Among 12 crystals that contain oxygen, we look for one with a density of 1.783 g/cm³ within 0.200 g/cm³, calculating the density with PW91 in SIESTA for one candidate at a time.

For all candidates, the mean atomic mass is known in advance, as the following table shows.

| candidate | structure | mean atomic mass (u) |
|---|---|---|
| Ba3In2Cl2O5 | I4/mmm | 66 |
| SiO2 | P1 | 20 |
| Si3SnO8 | C2 | 28 |
| LiMnPO4 | Fdd2 | 22 |
| ScGa3O6 | Cm | 35 |
| Al2O3 | C2/m | 20 |
| Ba2HfPbO6 | Fm-3m | 76 |
| Sr2ZrTiO6 | P4/mmm | 41 |
| LiNbO3 | Amm2 | 30 |
| TaInAg2O5 | P4mm | 66 |
| Sr2ZrTiO6 | P4/mcc | 41 |
| LiHf2GaO6 | Pmm2 | 53 |

Earlier results establish a rule that holds for crystals that contain oxygen: the mean atomic mass and the density mostly rise together. This rule steers the search.

We begin with LiNbO3, which gives 3.873 g/cm³. To bring the result down, we take a crystal with a lower mean atomic mass, namely SiO2 at 20 u. Its result is 1.917 g/cm³. The result matches the target within the tolerance, which identifies this crystal as the one sought.